**Tuning the maximum zone-centre phonon frequency without LO shift of MoTeSe (single layer) by biaxial strain in its plane**

Using VASP with PBEsol, I determine at which biaxial strain in its plane the maximum zone-centre phonon frequency without LO shift of MoTeSe (single layer) is 320.06 cm⁻¹, to within 0.80 cm⁻¹. I can run the calculations only at the following settings: 0, +1.2, +2.4 and +4.8 %.

I begin with a run at 0 % and obtain 327.00 cm⁻¹. +1.2 % is my second choice: the first run sat at one end of the available settings and returned a value that was too high, so the remaining options all lie on one side. The run with +1.2 % gives 323.78 cm⁻¹. The linear estimate from the last two runs is about +2.6 %. The closest setting is +2.4 %. It gives 320.11 cm⁻¹. The result lies within the tolerance. I end the search after three runs.